Mean nearest-neighbour distance of crystals that contain germanium and selection of a candidate

A crystal with a mean nearest-neighbour distance of 1.9950 Å, within a tolerance of 0.0400 Å, is sought among 14 crystals that contain germanium. Calculations are performed one crystal at a time, with PET-MAD-S 1.6 in UPET 0.3.1. The mean atomic mass of each candidate is already known and is listed below.

```
candidate,mean atomic mass (u)
YCd2Ge2 (P-3m1),91.80
Si2Ge2SnC (P3m1),55.36
CsLaAl2Ge2 (Pmm2),78.51
Pd3PtSi3Ge (Pm),83.90
ZrHfSiGe (Pm),92.61
ZrSi3Ge4 (P3m1),58.25
SiGeO4 (Pmmm),27.45
Hf3Ge3N8 (Imm2),61.82
GePb4C3 (P-43m),117.18
GeO2 (C2/m),34.88
Ru2Ge3 (P-4c2),84.01
CoIrSiGe (P2_1),87.97
NaInGeF6 (F-43m),36.05
TaSiGe2 (P3m1),88.57
```

For crystals that contain germanium, earlier results indicate that the mean nearest-neighbour distance is mostly larger where the mean atomic mass is higher. The candidates are chosen on this basis.

SiGeO4 was calculated first and yielded 1.8115 Å. Being below the target, the result points to a higher mean atomic mass. For NaInGeF6 (mean atomic mass 36.05 u), the calculation gave 1.9930 Å. The result lies within the tolerance, and the crystal is taken as the one that was looked for.